We determine the strain along [0001] under uniaxial stress for which the volume per atom of LiAgCl2 (R-3m) equals 18.421 Å³ within 0.004 Å³, and we do so by running PBEsol calculations in VASP. Our runs are limited to the settings -3, -2, -1 and 0 %.

The first run, at 0 %, gives 18.475 Å³. The current value is too high, and stretching a crystal usually gives it more volume. The next setting is therefore -2 %. It returns 18.419 Å³. Since the value is within the tolerance, the search ends.